**A target maximum zone-centre phonon frequency without LO shift among crystals of space group R-3m**

Calculations with LDA, run in SIESTA, are used here to find which of 13 crystals of space group R-3m has a maximum zone-centre phonon frequency without LO shift of 628.85 cm⁻¹, within a tolerance of 20.00 cm⁻¹, testing one candidate at a time.

For each of the candidates, the volume per atom is known from previous calculations:

<table>
<tr><th>candidate</th><th>volume per atom (Å³)</th></tr>
<tr><td>TaTe2</td><td>25.671</td></tr>
<tr><td>Bi2S3</td><td>24.416</td></tr>
<tr><td>NbInS4</td><td>19.417</td></tr>
<tr><td>ZrNbO4</td><td>10.340</td></tr>
<tr><td>Ti3Pb2S2</td><td>19.805</td></tr>
<tr><td>TlBiSe2</td><td>28.563</td></tr>
<tr><td>Ge2SeS</td><td>20.418</td></tr>
<tr><td>CaP2C</td><td>25.348</td></tr>
<tr><td>AlSiSe</td><td>23.020</td></tr>
<tr><td>AgSn2As2</td><td>22.618</td></tr>
<tr><td>CdPbSe2</td><td>24.778</td></tr>
<tr><td>SrHfN2</td><td>13.658</td></tr>
<tr><td>SrPbSe2</td><td>28.739</td></tr>
</table>

Among crystals of space group R-3m, a larger volume per atom has mostly gone together with a lower maximum zone-centre phonon frequency without LO shift in earlier results, and the search makes use of this. The calculation for TlBiSe2, the first candidate, gives 147.71 cm⁻¹. To bring the value up toward the target, we take Ti3Pb2S2, with a smaller volume per atom of 19.805 Å³. Its result is 447.54 cm⁻¹. A linear estimate from the two latest results suggests a volume per atom of roughly 14.509 Å³. Among those not yet tried, SrHfN2 is nearest, with 13.658 Å³. Its result is 621.86 cm⁻¹. That result lies within the tolerance, which makes this crystal the one being sought. The search ends after three runs.